The question is which of 12 crystals of space group P-31m has a density of 3.69 g/cm³, within 0.10 g/cm³. The density was calculated for one candidate at a time, with PET-MAD-S 1.6+D3(BJ) in UPET 0.3.1. For guidance, the table gives the known mean atomic mass of every candidate.

\begin{tabular}{lr}
\hline
candidate & mean atomic mass (u) \\
\hline
MgPb2Br6 & 102.0 \\
GeBiTe3 & 132.9 \\
ZrHf2Se6 & 102.4 \\
CdAs2O6 & 39.8 \\
CaLiAlF6 & 20.9 \\
Li2ZrF6 & 24.3 \\
Pt2SnS6 & 77.9 \\
SrBi2O6 & 66.8 \\
SrRu2O6 & 42.9 \\
BiI3 & 147.4 \\
MgSn2Br6 & 82.3 \\
Zr2PtS6 & 63.3 \\
\hline
\end{tabular}

Earlier results for crystals of space group P-31m show that those with a higher mean atomic mass mostly also have a higher density, and this is used to guide the choice of candidates.

The calculation for GeBiTe3, the first candidate, gives 6.63 g/cm³. Since the result is above the target, I chose a crystal with a lower mean atomic mass, namely CdAs2O6 (39.8 u), which gave 6.03 g/cm³. That is too high, so the next candidate should have a lower mean atomic mass: CaLiAlF6, at 20.9 u. It gave 2.98 g/cm³. A linear estimate from the last two results points to a mean atomic mass near 25.3 u. The closest remaining candidate is Li2ZrF6, at 24.3 u, which gives 3.74 g/cm³. This crystal is therefore the one that was sought.